For ZnSe (zinc blende), the bulk modulus should reach 63.69 GPa, within 0.90 GPa. The share of Se replaced by Te needed is found with PBEsol in VASP 6.6.1. Calculations are available only at 0, 25, 50, 75 and 100 %.

A first run at 100 % yields 50.94 GPa. Too low at the end of the range: the first run leaves only one side to search. Running 50 % next gives 55.38 GPa.

The step was in the right direction but too short. Going on to 25 % gives 60.82 GPa. The target is still further on, so 0 % comes next. It gives 65.49 GPa. Between 0 % and 25 % no further setting exists, although the target of 63.69 GPa falls between their results. Neither is close enough. 0 % comes closest, at 65.49 GPa, and a straight line through both results reaches the target at roughly 10 %.

All runs described above are collected here in order.

```
share replaced (%),bulk modulus (GPa)
100,50.94
50,55.38
25,60.82
0,65.49
```